The question is which of 12 crystals that contain aluminium has a refractive index of 2.25, within 0.05. We calculate the refractive index one candidate at a time, with PBEsol in the unnamed plane-wave code.

Before choosing, we list the minimum direct gap of each candidate, which earlier calculations have already provided.

```
candidate   structure  minimum direct gap (eV)
AlAgS2       P6_3/mmc                      1.8
AlB5As2P4          Cm                      1.3
LiAl2AgTe4        I-4                      1.8
AlGa5N6            R3                      2.2
Al2Ga2GeO8       C2/m                      3.1
LiAlS2       P6_3/mmc                      2.3
NbAlO4           C2/m                      3.8
LiAl2AgS4         I-4                      2.9
ScAl2N3          P3m1                      2.9
Al5GaAs3P3       P3m1                      1.5
AlBiS3            R3c                      1.7
CaAlNO         Pmc2_1                      2.3
```

In earlier results for crystals that contain aluminium, the minimum direct gap and the refractive index mostly move in opposite directions: a larger minimum direct gap tends to come with a lower refractive index. This informs which candidate we take.

We start with AlGa5N6, which gives 2.37. That is too high, so we turn to a crystal with a larger minimum direct gap: LiAlS2, whose minimum direct gap is 2.3 eV. It gives 2.26. At 2.26, LiAlS2 lies within the tolerance, so the search ends after two runs.